### The longitudinal speed of sound of crystals that contain cadmium: a search for a given value

Of 13 crystals that contain cadmium, the aim was to identify one with a longitudinal speed of sound of 4.38 km/s, to within 0.07 km/s. The longitudinal speed of sound was obtained with Stillinger-Weber in LAMMPS 22 Jul 2025, candidate by candidate.

Each candidate's mean atomic mass was available in advance and is shown in the table below.

```
candidate      structure  mean atomic mass (u)
Cd3SeS2             Imm2                  80.1
Zn5CdSe3S3            Cm                  64.4
Zn5Cd3S8              Pm                  57.5
ZnCd3Se4            P2_1                  89.8
Cd3HgTe3S             Cm                 119.1
Zn8Cd2TeSe4S5         Pm                  67.6
CdHgS2                Cm                  94.3
Zn3CdHgTe5            Cc                 114.7
ZnCd3TeSe2S           Pm                  90.0
Zn2CdTe2Se         I-4m2                  96.2
Cd2Hg2Te3Se         P3m1                 136.0
Zn2Cd2TeSe3           Cm                  90.0
Zn5Cd2Te7            R3m                 103.2
```

Earlier results for crystals that contain cadmium showed that those with a higher mean atomic mass mostly had a lower longitudinal speed of sound, and this guided the choice of candidates.

1. Starting with Zn8Cd2TeSe4S5, the longitudinal speed of sound was found to be 4.97 km/s.
2. Since the result was too high, the next candidate was chosen with a higher mean atomic mass. This was ZnCd3Se4 (89.8 u), which gave 4.18 km/s.
3. A straight line through the last two results placed the target at a mean atomic mass of about 84.2 u. Of the remaining candidates, Cd3SeS2 came nearest, with 80.1 u, and gave 4.59 km/s.

The closest value obtained was 4.18 km/s, for ZnCd3Se4. The results up to that point, read together with the rule used to choose candidates, indicated that the wanted crystal would have a mean atomic mass between 80.1 u and 89.8 u. Because no remaining candidate had a mean atomic mass within that range, the search was concluded after three runs without a match.